### Search over strain along [001] under uniaxial stress for the density of Sc2AlN3 (I4/mmm)

The question was at which strain along [001] under uniaxial stress the density of Sc2AlN3 (I4/mmm) reached 4.22 g/cm³, within 0.01 g/cm³. It was answered with PET-OMAD-S calculations in UPET 0.3.1. Runs were available for 0, +1.5, +3 and +4.5 %, and only for these.

A first run was made at 0 %. It gave 4.26 g/cm³. It is known that stretching a crystal usually lowers its density. With the value too high, +3 % was chosen next and gave 4.19 g/cm³.

From the last two runs, a linear estimate placed the target near +1.7 %. Since +1.5 % was the closest available setting, it was used, giving 4.23 g/cm³. This was within the tolerance, and the search ended after three runs.